# Searching among crystals of three elements for a target transverse speed of sound

Calculations with PBEsol in the unnamed code are used, one candidate at a time, to find which of 10 crystals of three elements has a transverse speed of sound of 3.334 km/s to within 0.060 km/s.

For each candidate, the mean nearest-neighbour distance is already known from earlier calculations and is given in the following table.

```
candidate         mean nearest-neighbour distance (Å)
Al2CuO4 (spinel)                                1.917
GaInP2 (P-4m2)                                  2.439
Ge2As2O (Cmc2_1)                                2.071
Cu6RhIr (P-6m2)                                 2.556
HfTi3Se8 (P1)                                   2.523
Ga5SbAs4 (Imm2)                                 2.466
LiTaSe3 (R3c)                                   2.486
Zn3BeS4 (P-43m)                                 2.198
GaAlSb2 (P3m1)                                  2.653
SnPb3Te4 (C2/m)                                 3.178
```

For crystals of three elements, earlier results indicate that a larger mean nearest-neighbour distance usually comes with a lower transverse speed of sound. The search uses this as a guide. For Cu6RhIr, the first candidate, the transverse speed of sound comes out as 1.829 km/s. Too low a result points to a smaller mean nearest-neighbour distance, and Al2CuO4, at 1.917 Å, is calculated next, yielding 3.318 km/s. With this result inside the tolerance, the search among crystals ends after two runs.